We want to find the thickness of a film with (100) faces at which TiAu2 (I4/mmm) has a mean nearest-neighbour distance of 2.691 Å, give or take 0.001 Å. The runs use PBEsol in VASP. Keep in mind that calculations can be run only at 3.4, 5.1, 6.8 and 8.5 Å, so the answer has to be one of these settings.

The first run, at 8.5 Å, gives 2.703 Å. Because the first run already sat at the end of the range and came out too high, every remaining setting lies on one side of it. We therefore continued with 5.1 Å and obtained 2.688 Å. The target lies between the results at 5.1 Å and 8.5 Å, so we try 6.8 Å, which lies between them. It gives 2.691 Å. This meets the target of 2.691 Å within the tolerance, so no further runs are needed.